One at a time, candidates from 11 crystals that contain zinc are calculated with PBEsol in VASP, until one shows a maximum atomic spin moment of 4.08 μB within 0.10 μB.

Earlier calculations give the mean nearest-neighbour distance of each candidate, as listed below.

| candidate | mean nearest-neighbour distance (Å) |
|---|---|
| Cs6ZnFeCl10 (I-42m) | 2.7842 |
| ZnFe2Ru (Heusler) | 2.5285 |
| ZnCoCu4Pb2Se8 (Amm2) | 2.3956 |
| ZnCd2NiF8 (Immm) | 2.0382 |
| MgZn2CuO4 (Cm) | 1.9514 |
| Ba2MnZnO4 (P4/mmm) | 2.1064 |
| ZnCoTeO (P3m1) | 2.0983 |
| Mn3Zn4W (P4/mmm) | 2.5576 |
| Mn2ZnSe4 (spinel) | 2.4555 |
| ZnFeNi2 (Pmmm) | 2.4758 |
| TbZn2Al (Heusler) | 2.8402 |

For crystals that contain zinc, earlier results suggest that the maximum atomic spin moment is mostly larger where the mean nearest-neighbour distance is larger. The choice of candidates follows this trend. First, MgZn2CuO4 is calculated. Its maximum atomic spin moment is 0.57 μB. Since the value is too low, the search turns to a larger mean nearest-neighbour distance, choosing TbZn2Al (2.8402 Å). It gives 5.69 μB. On a straight line through the two latest results, the target corresponds to a mean nearest-neighbour distance near 2.5607 Å. Next is Mn3Zn4W, the closest of those left at 2.5576 Å. It gives 3.11 μB. That is too low, so a crystal with a larger mean nearest-neighbour distance comes next: Cs6ZnFeCl10, whose mean nearest-neighbour distance is 2.7842 Å. It gives 3.36 μB. The search ended without a match. Judging by the results so far and the rule that guided the search, the wanted crystal should have a mean nearest-neighbour distance between 2.7842 Å and 2.8402 Å, but none of the untried candidates falls in that range. The closest result was that of Cs6ZnFeCl10, at 3.36 μB.